Sought among 12 crystals that contain gallium: an effective electron mass of 0.540 mₑ, within 0.020 mₑ. Candidates are calculated one at a time with PBE in VASP.

Known band gaps of the candidates, taken from earlier calculations, are listed below.

\begin{tabular}{lrr}
\hline
candidate & structure & band gap (eV) \\
\hline
Al5GaN6 & R32 & 2.76 \\
GaInP2 & Pca2\_1 & 0.98 \\
AlGaCu2O4 & Pnnm & 1.32 \\
Ga7InAs3P5 & Cm & 0.77 \\
TiGa2O5 & C2/c & 2.31 \\
Mg2AlGaIn2O8 & Pm & 2.16 \\
ScAlGa2N4 & P-42m & 2.40 \\
Ga5As4P & I-4m2 & 0.40 \\
YAl2GaO6 & R3 & 4.05 \\
Ga4As3P & R3m & 0.41 \\
GaAgSeS & Pc & 0.48 \\
AlGaO3 & R3 & 3.67 \\
\hline
\end{tabular}

For crystals that contain gallium, earlier results link a larger band gap mostly to a larger effective electron mass. The choice of candidates follows this.

For TiGa2O5, the first candidate, effective electron mass is 1.264 mₑ. The value is above the target, so the next candidate has a smaller band gap. This is Ga5As4P (0.40 eV), which gives 0.026 mₑ. By a straight line through the last two results, the target lies near a band gap of 1.19 eV. AlGaCu2O4, at 1.32 eV, comes nearest and gives 0.535 mₑ. Close enough to 0.540 mₑ, so this is the crystal sought.